**Among crystals of space group R-3 that contain oxygen, one crystal with the wanted lattice parameter a**

Which of 8 crystals of space group R-3 that contain oxygen has a lattice parameter a of 5.630 Å, within 0.050 Å? The lattice parameter a is calculated with PW91 in SIESTA 5.4.2, one candidate at a time. The table below gives the known mean atomic mass of every candidate.

```
candidate,mean atomic mass (u)
LaTaSn2O6,65.33
LaTaPb2O6,83.03
Li2TaNbO6,38.37
MgSiO3,20.08
LaMg2TaO6,46.45
Ba2LaTaO6,69.05
LiMnPO4,22.41
LiNbO3,29.57
```

Earlier results for crystals of space group R-3 that contain oxygen show that those with a higher mean atomic mass mostly have a larger lattice parameter a. This guides the choice of candidates.

First, Li2TaNbO6 is calculated, giving 5.235 Å. This is too low, so a crystal with a higher mean atomic mass is taken next: LaMg2TaO6, whose mean atomic mass is 46.45 u. It gives 5.640 Å. The crystal therefore meets the requirement, and the search stops after two runs.